We have 11 crystals that contain zinc. We look for one with an elastic constant C11 of 196.6 GPa, within 5.0 GPa. Each candidate is calculated separately with PBEsol, using Quantum ESPRESSO 7.5.

Each candidate's mean nearest-neighbour distance is known from earlier calculations and is shown in the table.

```
candidate	mean nearest-neighbour distance (Å)
MgZn2P2 (P-3m1)	2.46
Zn2CdBr4F2 (I4/mmm)	2.32
ZnBeS2 (I-42d)	2.16
ZnAl2S4 (spinel)	2.34
ZnCdSe2 (P3m1)	2.49
Zn2TeS (R3m)	2.40
Ba2ZnWO6 (Fm-3m)	2.14
Zn2CdHgSe4 (R3m)	2.51
MgZnO2 (P4/mmm)	2.12
MgZnO2 (P-6m2)	2.00
TiZnCu2 (Heusler)	2.55
```

What do earlier results tell us? For crystals that contain zinc, the elastic constant C11 is mostly lower when the mean nearest-neighbour distance is larger. We pick candidates with this in mind. Start with MgZnO2 (P4/mmm). Its elastic constant C11 is 311.6 GPa. The value is above the target. The next candidate should have a larger mean nearest-neighbour distance. We take Zn2TeS, whose mean nearest-neighbour distance is 2.40 Å. The result is 102.6 GPa. Draw a straight line through the last two points. It meets the target near a mean nearest-neighbour distance of 2.27 Å. The closest remaining candidate is Zn2CdBr4F2 (2.32 Å). The result is 60.4 GPa. The value for Zn2CdBr4F2 went away from the target. The mean nearest-neighbour distance is clearly not the only factor. The search continues. We are too low. A crystal with a smaller mean nearest-neighbour distance should help. Ba2ZnWO6 has 2.14 Å and gives 199.9 GPa. The search ends here, since this crystal is the one we looked for.